For Co2NiCu (Pmm2), find the biaxial strain in the (001) plane that gives a volume per atom of 10.669 Å³, to within 0.030 Å³. You compute each setting with r2SCAN in VASP 6.6.1. For this task, you pick your runs from -3.6, -2.4, -1.2 and 0 % and from nothing else.

A first calculation at -2.4 % gives 10.605 Å³. The current value is too low. From physics we know that stretching a crystal usually gives it more volume, so -1.2 % is the sensible next choice. It yields 10.746 Å³. The target of 10.669 Å³ lies between the results for -2.4 % and -1.2 %, which are neighbours among the available settings. Neither result falls within the tolerance, so the search ends without a match. The closest is -2.4 % with 10.605 Å³, and linear interpolation puts the target at about -1.9 %.